Among 11 crystals of space group Cm that contain phosphorus, I am looking for one with a mean nearest-neighbour distance of 2.3768 Å, within 0.0070 Å. I calculate the mean nearest-neighbour distance one candidate at a time with PET-MAD-S 1.6 in UPET. The candidates are listed below with their known values of mean atomic mass.

```
candidate      mean atomic mass (u)
AlGaIn2P4                      56.3
Ga6As5P                        68.7
Al4Ga2AsP5                     39.8
GaInAsP                        72.6
AlGa5Sb3P3                     69.5
Al6As5P                        47.3
Nb3AsP2                        69.3
Al5In2Sb4AsP2                  70.6
AlGaPN                         35.4
MoAsP                          67.3
In6As5P                        91.2
```

Earlier results for crystals of space group Cm that contain phosphorus show that those with a higher mean atomic mass mostly have a larger mean nearest-neighbour distance, and I used this to guide my choice.

I started with AlGaIn2P4. Its mean nearest-neighbour distance comes out as 2.4088 Å. Above target, so the next candidate is Al6As5P, with a lower mean atomic mass of 47.3 u. It gives 2.4320 Å. Against the rule of thumb, Al6As5P took the result further from the target. The mean atomic mass is clearly not the only factor, and the search goes on. Since the result is too high, I moved to Al4Ga2AsP5, whose mean atomic mass is lower at 39.8 u. The result is 2.3728 Å. This crystal is the one that matches the target of 2.3768 Å, so the search is complete.